### The minimum optical phonon frequency of crystals of space group P-4m2: a search for a target value

The task is to find, among 11 crystals of space group P-4m2, a crystal with a minimum optical phonon frequency of 284.42 cm⁻¹, give or take 5.00 cm⁻¹. Calculations with LDA, carried out in GPAW, are made for one candidate after another.

The table below lists, for each candidate, the bulk modulus obtained in earlier calculations.

| candidate | bulk modulus (GPa) |
|---|---|
| ZnCdO2 | 138 |
| ZnCdTe2 | 51 |
| MgHgS2 | 64 |
| Al2SbAs | 65 |
| GaInAs2 | 68 |
| HgCdSe2 | 58 |
| Ga3InSb4 | 53 |
| GeSiC2 | 217 |
| InBP2 | 107 |
| Hg2SeS | 62 |
| GaBP2 | 124 |

The choice of candidates is guided by what earlier results show for crystals of space group P-4m2, namely that those with a higher bulk modulus mostly have a higher minimum optical phonon frequency.

For the first candidate, Al2SbAs, the minimum optical phonon frequency is found to be 75.78 cm⁻¹. That result is too low, so a crystal with a higher bulk modulus comes next: GeSiC2, whose bulk modulus is 217 GPa. It gives 285.85 cm⁻¹. With that, the search is over, since this crystal matches the target within the tolerance after two runs.